## The strain along [100] under uniaxial stress at which Si5Sn3 (Cmm2) reaches a target volume per atom

We look for the strain along [100] under uniaxial stress at which the volume per atom of Si5Sn3 (Cmm2) reaches 24.611 Å³ within 0.010 Å³, and answer this with GFN1-xTB calculations in tblite 0.8.0. Calculations are possible at -2, -1, 0, +1 and +2 % and at no intermediate or further settings.

At 0 %, the first run yields 24.554 Å³.

So far the result is too low, and stretching a crystal usually gives it more volume. The search therefore continues with +2 % and obtains 24.690 Å³.

A straight line through the two latest results crosses the target near +0.8 %. We therefore calculate at +1 %, the nearest setting, and get 24.618 Å³.

The result meets the target within the tolerance, and the search stops after three runs.